## Ionisation energy across films that contain oxygen: search for a target value

Among 11 films that contain oxygen, I searched for one whose ionisation energy is 8.28 eV to within 0.10 eV. Each candidate was calculated separately with PBE0@PBE in GPAW 26.7.0. The crystal structures were relaxed beforehand with PBE.

I start from the band gap of the candidates, which earlier calculations have already determined. The values are listed below.

| candidate | crystal structure | film | band gap (eV) |
|---|---|---|---|
| HfSnO4(001) | P2_1/c | 8.1 Å | 4.6 |
| TaAlO4(110) | C2/m | 10.9 Å | 6.4 |
| BaLaGaO4(100) | I4mm | 6.0 Å | 3.2 |
| Sn3S2O4(100) | – | 7 Å, S at the surface | 1.8 |
| Ge3SO5(001) | – | 11 Å, S at the surface | 3.5 |
| ZrGeO4(001) | I4_1/a | 8.0 Å | 6.3 |
| ZnO(10-10) | wurtzite | 5.7 Å | 3.7 |
| MgZnO2(11-20) | R-3m | 7.6 Å | 3.3 |
| AlGaWO6(100) | P-42_1m | 6.9 Å | 4.6 |
| Si2SeO3(0001) | – | 7 Å, Se at the surface | 4.3 |
| Zn2CdO3(010) | Imm2 | 20.4 Å | 2.3 |

Earlier results for films that contain oxygen show that those with a larger band gap mostly have a higher ionisation energy. I use this to guide the choice.

I started with ZnO(10-10) and obtained 7.81 eV.

Since the value falls short of the target, I took Si2SeO3(0001), whose band gap is larger at 4.3 eV. The result was 7.56 eV.

For Si2SeO3(0001) the value moved the wrong way, so the band gap is only a rough guide. The search continued. Since the value falls short of the target, I took HfSnO4(001), whose band gap is larger at 4.6 eV. The result was 8.26 eV.

With this result inside the tolerance, I have found the crystal, after three runs.